Finding the right strain along [001] under uniaxial stress for the density of W5Si3 (I4/mcm)

Which strain along [001] under uniaxial stress puts the density of W5Si3 (I4/mcm) at 14.739 g/cm³, allowing 0.010 g/cm³ either way? Runs with PET-OMAD-S in UPET 0.3.1 provide the answer. Runs were possible at a fixed set of values, namely -1, 0, +1 and +2 %.

We start at 0 %. The result is 14.663 g/cm³. The result is too low. Basic physics says that stretching a crystal usually lowers its density. This makes -1 % the sensible next setting. It returns 14.734 g/cm³. This meets the target closely enough, and the search ends.